The question is at which biaxial strain in the (100) plane the mean nearest-neighbour distance of Li2TaNbO6 (Amm2) reaches 1.9042 Å, within 0.0008 Å. I answer it with PBE calculations in CP2K. Only the following settings can be run: 0, +1.5, +3 and +4.5 %.

My first setting was +1.5 %, which gives 1.9094 Å. The value so far is too high. Since stretching a crystal usually moves its atoms apart, I moved to 0 %, which gave 1.9039 Å. This is close enough to the target of 1.9042 Å, and the search ends after two runs. An interpolation between the runs puts the exact value of 1.9042 Å at about +0.08 %.